We have 8 crystals of space group I-4. We want one with a minimum optical phonon frequency of 71.6 cm⁻¹, give or take 3.0 cm⁻¹. Each candidate is calculated separately with PBEsol in the unnamed plane-wave code.

The table below lists the mean atomic mass of every candidate. These values are already known.

```
candidate   mean atomic mass (u)
Tl2CuAgS4                  88.55
AlIn2SbN4                  54.30
ScBiO4                     52.99
MgCdPb2As4                106.35
CaGaInTe4                 105.00
AlGaCdSe4                  75.00
Al5AsN4                    26.59
LuYV2O8                    41.15
```

The mean atomic mass is a good guide here. For crystals of space group I-4, earlier results show that a higher mean atomic mass mostly means a lower minimum optical phonon frequency. We choose candidates with this in mind. Let us begin with Tl2CuAgS4. Its minimum optical phonon frequency is 45.5 cm⁻¹. The result is below what we want. We turn to AlIn2SbN4, which has a lower mean atomic mass of 54.30 u. Its calculation gives 70.6 cm⁻¹. So this crystal matches the target of 71.6 cm⁻¹. We can stop the search now.